The search covers 12 crystals that contain titanium, with the goal of a volume per atom of 17.30 Å³ within 0.20 Å³. One candidate at a time is calculated with LDA, run in VASP 6.6.1. The table below gives the known mean atomic mass of every candidate.

\begin{tabular}{lrr}
\hline
candidate & structure & mean atomic mass (u) \\
\hline
TiNCl & Pmmn & 32.4 \\
TiZn & CsCl type & 56.6 \\
TiSe2 & CdI2 type & 68.6 \\
Ti3Ta & Fm-3m & 81.1 \\
Ti3Al & P6\_3/mmc & 42.6 \\
TiSi2 & Fddd & 34.7 \\
Ti3C2 & P6\_3/mmc & 33.5 \\
TiHg & P4/mmm & 124.2 \\
SrTiO3 & I4/mcm & 36.7 \\
Ti3Pt & Pm-3n & 84.7 \\
Ti2AlC & P6\_3/mmc & 33.7 \\
Ti3Al5 & Pmmm & 34.8 \\
\hline
\end{tabular}

In earlier results for crystals that contain titanium, candidates with a higher mean atomic mass have mostly had a larger volume per atom. This is used here to narrow the choice.

1. The first calculation, for TiSi2, yields a volume per atom of 13.51 Å³.
2. Since the last result is too low, Ti3Pt is chosen next for its higher mean atomic mass of 84.7 u. The calculation gives 15.02 Å³.
3. The value is below the target. The next candidate therefore has a higher mean atomic mass: TiHg, at 124.2 u, gives 17.41 Å³.

That value is close enough to the target of 17.30 Å³, so this crystal is the one sought.